Screening crystals that contain gallium for a target effective hole mass

Among 13 crystals that contain gallium, we search for one with an effective hole mass of 0.7 mₑ, within 0.1 mₑ. Candidates are calculated one at a time with r2SCAN in VASP. Each candidate's minimum direct gap, as obtained in earlier calculations, is given in the table.

```
candidate   structure  minimum direct gap (eV)
Sc2GaInSe6         R3                     1.32
YGaN2            R-3m                     2.38
AlGa2As2N       I-4m2                     0.37
Al2Ga3Sb5          C2                     1.01
ScGaIn2N4          Pm                     1.33
SrGaBO4          Pnma                     4.42
YSc2GaN4       P4/mmm                     0.68
Al4GaB3As8         Cm                     0.78
AlGaTeS2         Pmm2                     2.73
AlGa2As2P       I-4m2                     1.82
GaIn2SbP2        P3m1                     0.41
AlGa3Ag4S8         C2                     1.75
AlGa3TlP5         R3m                     0.98
```

Among crystals that contain gallium, a larger minimum direct gap has mostly gone with a larger effective hole mass in earlier results. The search uses this as a guide. The effective hole mass of ScGaIn2N4, the first candidate, comes out as 0.4 mₑ. The value is below the target. A candidate with a larger minimum direct gap, AlGa2As2P at 1.82 eV, gives 0.2 mₑ. The result for AlGa2As2P runs against the rule of thumb and away from the target, showing that more than the minimum direct gap counts. The search goes on. Since the value falls short of the target, AlGaTeS2 follows, with a larger minimum direct gap (2.73 eV) and a result of 1.9 mₑ. Linear estimation from the last two results suggests a minimum direct gap near 2.09 eV. Among the remaining crystals, YGaN2 with 2.38 eV is closest and gives 0.7 mₑ. The result is within tolerance, and the search ends with this crystal after four runs.